Here I looked for the biaxial strain in the (010) plane that gives Ni2Pd (C2/c) an in-plane stress of -6.31 GPa, allowing a deviation of 0.60 GPa. All runs used PBEsol in VASP. One thing to be aware of is that the setting cannot be varied freely. Runs are possible at -1.6, -0.8, +0.8 and +1.6 % and at no other values.

A first run at +0.8 % gives 2.94 GPa. The current result is too high, and more stretching needs more tensile stress. Putting those two together, the next setting to try was -1.6 %. It gave -6.10 GPa. This is close enough to the target of -6.31 GPa, and the search ends after two runs.